The goal is a volume per atom of 25.79 Å³ for Ga2In3As3P2 (R3m), within 0.03 Å³. We look for the biaxial strain in the (0001) plane that gives it. The runs use WC in SIESTA. The catch is that runs exist for -0.5, 0, +0.5 and +1 % and for nothing in between.

At 0 %, the first run gives 25.44 Å³. Right now we are too low. From physics, stretching a crystal usually gives it more volume. So the next run should use +1 %. That run gives 25.81 Å³. This meets the target 25.79 Å³ within the tolerance. No more runs are needed.